## Finding one of the crystals that contain sulfur with the wanted maximum zone-centre phonon frequency without LO shift

We set out to find which of 12 crystals that contain sulfur has a maximum zone-centre phonon frequency without LO shift of 374.0 cm⁻¹, within 5.0 cm⁻¹, calculating the maximum zone-centre phonon frequency without LO shift with PET-OMat-S in UPET 0.3.1 for one candidate at a time.

As a starting point, the bulk modulus of each candidate, obtained in earlier calculations, is given in the table below.

| candidate | structure | bulk modulus (GPa) |
|---|---|---|
| Cd3Cu3SeS5 | Cm | 61 |
| NbCu3Te2S2 | Cmm2 | 65 |
| Zn5Te2S3 | R3m | 53 |
| ZnAlPS | R3m | 74 |
| V4SeS7 | R3m | 46 |
| Mg5TeSe2S2 | R3m | 44 |
| Zn6TeSe3S2 | Cm | 56 |
| Cd2Hg6Se3S5 | P3m1 | 46 |
| Ti2FeSeS3 | Cm | 61 |
| AlInS3 | P6_3/mmc | 78 |
| ZnFeCo4S8 | F-43m | 97 |
| LiLu4GaS8 | F-43m | 56 |

Among crystals that contain sulfur, a higher bulk modulus has generally gone together with a higher maximum zone-centre phonon frequency without LO shift in earlier results, so the search was steered accordingly.

For ZnFeCo4S8, the first candidate, the maximum zone-centre phonon frequency without LO shift turned out to be 390.8 cm⁻¹. The result was too high. We therefore chose a candidate with a lower bulk modulus, ZnAlPS with 74 GPa, and obtained 440.1 cm⁻¹. Against our expectation, ZnAlPS took us further from the target, which shows that the bulk modulus is not the only factor involved. The search went on nonetheless. With the value above the target, we moved to Zn6TeSe3S2, whose bulk modulus of 56 GPa is lower, and found 299.2 cm⁻¹. A linear estimate from the latest two points places the target at a bulk modulus of about 66 GPa, and NbCu3Te2S2, whose bulk modulus of 65 GPa is closest among those left, gave 375.2 cm⁻¹. The search therefore stopped with this crystal as the one being looked for.